**Search over biaxial strain in the (11-20) plane for a target in-plane stress in BiFeO3 (R3c)**

At which biaxial strain in the (11-20) plane does the in-plane stress of BiFeO3 (R3c) come to -3.75 GPa, within 0.30 GPa? We answer this with calculations using r2SCAN in the unnamed code. Runs are possible only at -2, -1, +1 and +2 %, and the search therefore stays within this set.

We begin with a run at +2 %. It gives 3.18 GPa. So far the value is too high. We know that more stretching needs more tensile stress. The next run therefore uses -1 % and returns -1.80 GPa. Drawing a straight line through the last two results, we expect the target at about -2.2 %. The run at -2 %, the nearest setting, yields -3.79 GPa. With this result inside the tolerance around the target of -3.75 GPa, the search concludes after three runs.